The aim is to find the biaxial strain in the (010) plane at which CrAgO2 (C2/m) has a band gap of 0.560 eV, within 0.010 eV. Each run is an LDA calculation in CP2K. Geometries were taken from a prior relaxation with PBEsol. Only the settings -1.5, -0.75, 0, +0.75 and +1.5 % are available for runs.

Starting at +0.75 % gives 0.627 eV. Since one run cannot show the direction, and the value is above the target, the next run is at +1.5 %. It yields 0.557 eV. This is within the tolerance, and the search ends after two runs.